Out of 8 crystals of space group P3m1 that contain nitrogen, one is sought whose longitudinal speed of sound equals 7.86 km/s within 0.08 km/s. The longitudinal speed of sound is computed candidate by candidate with PET-OMAD-S in UPET.

For each candidate the mean atomic mass is known in advance, as listed below.

| candidate | mean atomic mass (u) |
|---|---|
| ZrMoN2 | 53.80 |
| GaBN2 | 27.14 |
| AlIn3N4 | 53.43 |
| ScAlInN3 | 38.13 |
| Ga3In2AsN6 | 49.81 |
| Al2Ga4PN5 | 36.16 |
| Hf2TiCN2 | 74.15 |
| Al2Ga3BN6 | 29.83 |

For crystals of space group P3m1 that contain nitrogen, the longitudinal speed of sound has mostly decreased as the mean atomic mass increased in earlier results. The choice of the next candidate follows this pattern.

1. For the first candidate, Ga3In2AsN6, the longitudinal speed of sound is 5.69 km/s.
2. The target lies above this value. The next crystal should have a lower mean atomic mass, and GaBN2, at 27.14 u, is chosen. Its result is 8.86 km/s.
3. A linear estimate from the last two results places the target near a mean atomic mass of 34.29 u. The closest remaining candidate is Al2Ga4PN5, at 36.16 u. Its result is 7.34 km/s.
4. The last two results define a straight line that meets the target at a mean atomic mass near 33.07 u. The candidate Al2Ga3BN6, with 29.83 u, comes closest. The calculation gives 7.86 km/s.

With 7.86 km/s, Al2Ga3BN6 meets the target. The search ended after four runs.